# Picking one of the films that contain sulfur by its electron affinity

In this example we search among 13 films that contain sulfur. The goal is an electron affinity of 3.09 eV, within 0.10 eV. We run PBE0@PBE calculations in GPAW, one candidate after another. All structures had been relaxed in advance. That relaxation used r2SCAN, a different method.

We already know the band gap for every candidate from earlier calculations. Here they are.

```
candidate,crystal structure,film,band gap (eV)
LaSO(110),Cmce,5.4 Å,4.07
Ba2Li2CS(11-20),P-6m2,8.3 Å,1.00
HfSnS4(110),Imma,5.2 Å,2.96
PbSbS2Br(100),C2/m,20.5 Å,2.11
Cd2HgS3(11-20),P3m1,4.1 Å,3.36
Cd4PbS5(010),C2/m,3.9 Å,3.47
Ag3PS4(100),Pmn2_1,15.1 Å,3.46
BPS4(100),I-4,13.2 Å,3.86
Cd2HgTe2S(010),Imm2,6.7 Å,2.40
BiSI(010),Pnma,8.4 Å,3.73
AgGaS2(110),I-42d,4.1 Å,4.41
La2SO2(10-11),P-3m1,6.2 Å,5.11
CaSO4(100),Cmcm,7.0 Å,8.23
```

For films that contain sulfur, a larger band gap mostly goes with a smaller electron affinity. Earlier results show this. It helps us pick the next candidate. The search starts at PbSbS2Br(100). There the electron affinity is 3.74 eV. The target is lower than this. We move to a crystal with a larger band gap. That is HfSnS4(110), at 2.96 eV. The result is 4.09 eV. This step did not help. The result for HfSnS4(110) went the wrong way. The band gap is only a rough guide. So we keep searching. Since the result was too high, the search moved to AgGaS2(110), a crystal with a larger band gap of 4.41 eV. Its value was 3.12 eV. Here we have found the crystal we were looking for. No more candidates need checking.